Problem: which of 13 crystals of space group I-4 has a band gap of 0.307 eV, within 0.070 eV? We calculate the band gap one candidate at a time, with PBE+D3 in SIESTA. The geometries used here come from an earlier relaxation with PBEsol. The following table lists the mean atomic mass of each candidate, which is known beforehand.

| candidate | mean atomic mass (u) |
|---|---|
| Mg2SiSnN4 | 31.43 |
| CsLaAu4O8 | 84.84 |
| AlGaIn2N4 | 47.80 |
| Si5GeN8 | 23.22 |
| KLaAu4O8 | 78.13 |
| ZnIn2Se4 | 87.27 |
| RbLaAu4O8 | 81.45 |
| AlGaIn2P4 | 56.28 |
| AlInHgTe4 | 121.83 |
| NaLaAu4O8 | 76.98 |
| AlGaIn2Sb4 | 101.67 |
| AlGaIn2As4 | 78.25 |
| ZnHgSnS4 | 73.27 |

Earlier results give us a guide for crystals of space group I-4. In them, the mean atomic mass and the band gap mostly move in opposite directions. So a higher mean atomic mass points to a smaller band gap.

The first candidate is AlGaIn2N4. Its band gap comes out as 1.150 eV. The result exceeds the target. The next candidate should have a higher mean atomic mass. We take NaLaAu4O8, whose mean atomic mass is 76.98 u, and obtain 1.526 eV. The result for NaLaAu4O8 moved away from the target. This goes against the rule of thumb. Clearly the mean atomic mass is not all that counts. We continue the search. We are above the target. We therefore move to a higher mean atomic mass. The candidate AlGaIn2Sb4 has 101.67 u and gives 0.347 eV. That is close enough to 0.307 eV. This crystal is our answer.